**Search among single layers for a given in-plane Young's modulus**

We screen 12 single layers for an in-plane Young's modulus of 63.8 N/m, within 4.0 N/m, calculating one candidate after another with PET-MAD-S 1.6+D3(BJ) in UPET. The table lists the mean nearest-neighbour distance of the candidates, taken from earlier calculations.

<table>
<tr><th>candidate</th><th>mean nearest-neighbour distance (Å)</th></tr>
<tr><td>SiSeS</td><td>2.370</td></tr>
<tr><td>ZrHf2S6</td><td>2.546</td></tr>
<tr><td>SnSe2</td><td>2.712</td></tr>
<tr><td>La2Se2O</td><td>2.645</td></tr>
<tr><td>HfSeS</td><td>2.584</td></tr>
<tr><td>Sb2Se2O</td><td>2.502</td></tr>
<tr><td>ZrSeS</td><td>2.609</td></tr>
<tr><td>ZnGa2Se4</td><td>2.404</td></tr>
<tr><td>PtSnTe4</td><td>2.739</td></tr>
<tr><td>Y2Se2O</td><td>2.502</td></tr>
<tr><td>ZrHfSnS6</td><td>2.556</td></tr>
<tr><td>Sn2Se3S</td><td>2.648</td></tr>
</table>

In single layers, earlier results link a larger mean nearest-neighbour distance mostly to a lower in-plane Young's modulus. This trend guides which candidate comes next.

ZrHfSnS6 comes first and gives 68.4 N/m. To lower the result, HfSeS is chosen for its larger mean nearest-neighbour distance of 2.584 Å. It gives 69.9 N/m. The result for HfSeS moved away from the target, against the rule of thumb, so the mean nearest-neighbour distance does not decide alone. The search continues. Since the value exceeds the target, La2Se2O follows, with a larger mean nearest-neighbour distance (2.645 Å) and a result of 157.4 N/m. The rule of thumb fails for La2Se2O, whose result moved away from the target. So the mean nearest-neighbour distance alone does not determine the outcome. The search continues. Since the value exceeds the target, PtSnTe4 follows, with a larger mean nearest-neighbour distance (2.739 Å) and a result of 45.5 N/m. A linear estimate from the last two results gives a mean nearest-neighbour distance of about 2.724 Å. The closest remaining candidate, SnSe2 at 2.712 Å, yields 58.8 N/m. This is too low, so a crystal with a smaller mean nearest-neighbour distance is next: Sn2Se3S, at 2.648 Å. It gives 61.0 N/m. With the target of 63.8 N/m met within tolerance, this crystal ends the search. In total, six runs were made.